## Fe (I4/mmm): the strain along [100] under uniaxial stress required for a given volume per atom

Calculations with PBE in VASP were used to find the strain along [100] under uniaxial stress at which Fe (I4/mmm) has a volume per atom of 10.64 Å³, within 0.01 Å³. The answer has to be looked for among -1.6, -0.8, 0, +0.8 and +1.6 %, since runs are possible at these settings only.

First, a run at 0 % was made, giving 10.75 Å³. It is known that stretching a crystal usually gives it more volume. With the current value too high, the search was therefore moved to -0.8 %, where 10.69 Å³ was found. The last two runs, joined by a straight line, reach the target at about -1.47 %. The run at -1.6 %, the nearest available setting, gave 10.64 Å³. The target of 10.64 Å³ is met within the tolerance, so no further runs were needed.